# Searching crystals that contain tantalum for a target density

We seek, among 12 crystals that contain tantalum, a crystal whose density equals 8.0 g/cm³ to within 0.3 g/cm³. Each candidate is computed in turn with PBE in VASP 6.6.1. Each candidate's mean atomic mass, available beforehand, is tabulated below.

| candidate | mean atomic mass (u) |
|---|---|
| HfTa4WC6 (P3m1) | 97 |
| LaCeTa2Te2 (P4mm) | 149 |
| Ta2H (C2/m) | 121 |
| TaNb5N6 (Pmm2) | 61 |
| TaNbAl2 (I4/mmm) | 82 |
| TaCrN2 (P4/mmm) | 65 |
| Hf2Ta3WC6 (Cm) | 96 |
| Ca2LaTaO6 (I4/m) | 50 |
| Hf2Ta3MoC6 (Cm) | 89 |
| ZrHf2TaSi8 (C222) | 71 |
| HfTi2Ta2N5 (R3m) | 71 |
| ZrTiTaN3 (P3m1) | 60 |

Earlier results for crystals that contain tantalum indicate that those with a higher mean atomic mass mostly have a higher density, which is used to guide the search.

The calculation for ZrHf2TaSi8 comes first and returns 7.4 g/cm³. Next is Hf2Ta3MoC6, whose mean atomic mass of 89 u is higher. Its result is 12.9 g/cm³. A lower mean atomic mass is needed, and TaNbAl2 (82 u) is calculated next, returning 8.1 g/cm³. Since this agrees with the target of 8.0 g/cm³, the search ends with this crystal.